Tuning the band gap of AlBN2 (Pmmn) through the pressure

The question here is at which pressure the band gap of AlBN2 (Pmmn) reaches 3.034 eV, within 0.010 eV, and we answer it with LDA calculations in GPAW. All crystal structures had been relaxed with rev-vdW-DF2 before these calculations were run. Now, runs can be done at 0, 2, 4 and 6 GPa, but not at any other setting.

Our opening run at 0 GPa yields 3.305 eV.
The first run lay at the limit of the available settings, and its value is too high. Of the settings left, 4 GPa is taken next. The result is 3.224 eV.
The last step helped but fell short, so the next run is at 6 GPa, further along. It gives 3.030 eV.
So we have hit the target of 3.034 eV within the tolerance, and it took three runs in total.
Between the runs, an interpolation puts the exact value of 3.034 eV at about 5.96 GPa.